At which pressure does the minimum direct gap of InAlN2 (P3m1) reach 1.00 eV, within 0.01 eV? Calculations with PBEsol in VASP answer this. We are restricted to runs at 0, 1.5, 3, 4.5 and 6 GPa.

A first run is made at 0 GPa, and it gives 0.93 eV. Next comes 3 GPa, which gives 0.98 eV. It is chosen because the first run, made at the extreme setting, gave a value that was too low, so only settings on the opposite side are left to try. From a straight line through the two latest points, the target should be near 4.2 GPa. At 4.5 GPa, the nearest possible setting, we get 1.00 eV. That result is close enough to 1.00 eV, and the search stops after three runs.